### Selecting from crystals of space group I4/mmm for a required maximum zone-centre phonon frequency without LO shift

The question here is which of 8 crystals of space group I4/mmm has a maximum zone-centre phonon frequency without LO shift of 193.6 cm⁻¹, within 10.0 cm⁻¹. We calculate the maximum zone-centre phonon frequency without LO shift for one candidate at a time, using PBEsol in Quantum ESPRESSO 7.5.

Earlier calculations provide the mean nearest-neighbour distance of every candidate, as summarized in the following table.

| candidate | mean nearest-neighbour distance (Å) |
|---|---|
| Hf2Ag | 2.97 |
| Ba2GeO4 | 2.15 |
| TiH2 | 1.90 |
| Na3Cl2F | 2.49 |
| TiAl2Mo | 2.72 |
| VAl3 | 2.64 |
| SrAg2Ge2 | 2.71 |
| SrAg2Si2 | 2.63 |

In crystals of space group I4/mmm, as earlier results show, the maximum zone-centre phonon frequency without LO shift mostly decreases as the mean nearest-neighbour distance becomes larger. This served as our guide in the search.

Our first candidate, TiH2, gives a maximum zone-centre phonon frequency without LO shift of 1370.7 cm⁻¹. To bring the value down, we take Hf2Ag, which has a larger mean nearest-neighbour distance (2.97 Å). This gives 160.9 cm⁻¹. Since the value is too low, the next choice is TiAl2Mo, with a smaller mean nearest-neighbour distance of 2.72 Å. Its result is 348.5 cm⁻¹. After three runs, the search ends without a match. The results so far and the rule that guided the search both point to a wanted crystal with a mean nearest-neighbour distance between 2.72 Å and 2.97 Å, but none of the candidates not yet tried falls in that range. The closest result was that of Hf2Ag, at 160.9 cm⁻¹.